Finding the pressure at which Al2PN (P3m1) has the wanted density

The question for Al2PN (P3m1) is at which pressure its density reaches 2.89 g/cm³, within 0.01 g/cm³. We answer it with r2SCAN calculations in GPAW 26.7.0. We can run the calculation at 0, 2.5, 5 and 7.5 GPa, but not at settings between these values.

Our first calculation was done at 5 GPa. It gives 2.84 g/cm³. Our current value was too low. Physics helps here: pressure raises the density. That fixes the side of the next setting, 7.5 GPa, and the run there gave 2.89 g/cm³. This lies close enough to the target value of 2.89 g/cm³, so no further runs are needed.